The aim is to find, among 11 crystals that contain tellurium, a crystal whose mean nearest-neighbour distance is 3.12 Å within 0.01 Å. Each candidate is calculated in turn with PBEsol in GPAW 26.7.0.

The table gives the known mean atomic mass for every candidate.

```
candidate             mean atomic mass (u)
ZnHg2Te3 (I-4m2)                     141.6
CrNiTe2 (P-3m1)                       91.5
Cd4TeSe2S (Pmm2)                      95.9
TlSbTe2 (R-3m)                       145.3
Mg3TeSe2 (I-4m2)                      59.7
NaAg2SbTe4 (I-42m)                   108.9
NaCuHgTe2 (P-4m2)                    108.5
MgInTe2I (P2/m)                      104.2
Zn3Be3Te2Se3S (P31m)                  62.3
Mn2TeSe (P-6m2)                       79.1
SrTa2Ag2Te7 (I4/mmm)                 129.9
```

Earlier results for crystals that contain tellurium show that those with a higher mean atomic mass mostly have a larger mean nearest-neighbour distance. This guides the choice among the candidates.

For CrNiTe2, the first candidate, the mean nearest-neighbour distance is 2.66 Å. Since the value is too low, TlSbTe2 is taken next for its higher mean atomic mass of 145.3 u. The result is 3.12 Å. This crystal is the one that was sought. Its value matches the target of 3.12 Å within the tolerance.